This search looks for the pressure that brings the volume per atom of SiGe (Pmma) to 21.469 Å³ within 0.070 Å³, using GPAW with PBEsol. Only the following settings are available for runs: 0, 1.5, 3 and 6 GPa.

We start at 6 GPa and get 20.122 Å³. We know that pressure lowers the volume per atom. With the current value too low, the workflow steps to 1.5 GPa and obtains 21.069 Å³. Drawing a straight line through the last two points puts the target near -0.4 GPa. We run at 0 GPa, the closest setting we can use, and get 21.443 Å³. This is within the tolerance of the target, so the search stops here.